Finding the pressure that gives MgSe (rock salt) a chosen density

At what pressure does the density of MgSe (rock salt) reach 4.12 g/cm³, within 0.03 g/cm³? We answer this with calculations using r2SCAN in the unnamed plane-wave code. Only the following settings are available for runs: -2, -1, 0, 0.3, 0.7, 1.5, 3, 5 and 10 GPa.

A first calculation at 3 GPa yields 4.36 g/cm³. At this stage the value is too high. Physics helps with the next step: pressure raises the density. We therefore choose 0 GPa, which gives 4.19 g/cm³. Drawing a straight line through the last two results, we expect the target near -1.24 GPa. We run at -1 GPa, the closest setting available, and obtain 4.12 g/cm³. That is within the tolerance, and the search is complete.